The question is simple to state: what share of Hf replaced by Zr gives HfO2 (P4_2/nmc) a volume per atom of 11.276 Å³, to within 0.020 Å³? Calculations with SevenNet-0 in SevenNet provide the answer. For this question, I am limited to 0, 25, 50, 75 and 100 %.

My first run is at 50 %. The result is 11.523 Å³. That is too high, and a single run does not tell me which way to go, so I make a second run at 100 %. It gives 11.752 Å³. Since the last step took me further from the target, the next run is at 25 %, on the other side. It yields 11.396 Å³. I am moving the right way but have not arrived yet. The next run, at 0 %, gives 11.279 Å³. This result lies within the tolerance of the target value, so no further run is needed.